## Ge2Sn2Te3Se (Cm): strain along [001] under uniaxial stress required for a target transverse strain

Calculations with PET-OMat-S in UPET serve to find the strain along [001] under uniaxial stress at which the transverse strain of Ge2Sn2Te3Se (Cm) equals -0.131 % within 0.040 %. No settings other than -1.5, -0.75, +0.75 and +1.5 % were accessible to the calculations.

The first run, at -1.5 %, gives 0.372 %. The value so far is too high. Since a crystal that is stretched in one direction usually shrinks across it, the next setting is +0.75 %, which gives -0.148 %. This is close enough to the target, and two runs suffice.